The thickness of a film with (11-20) faces is sought at which the band gap of Li2HCl (R-3m) comes to 3.475 eV, within 0.020 eV. The band gap is calculated with PBEsol in GPAW with local orbitals. Structural relaxation was done separately, with r2SCAN. Given: calculations can be carried out at 5, 8.3, 11.6 and 15 Å and at no intermediate or further setting.

The first run is at 15 Å and gives 3.700 eV. Since the first run already sat at an end of the range and came out too high, every remaining candidate lies on one side of it. Next: 8.3 Å. Result: 3.462 eV. That meets the target of 3.475 eV within the tolerance, so no further run is needed.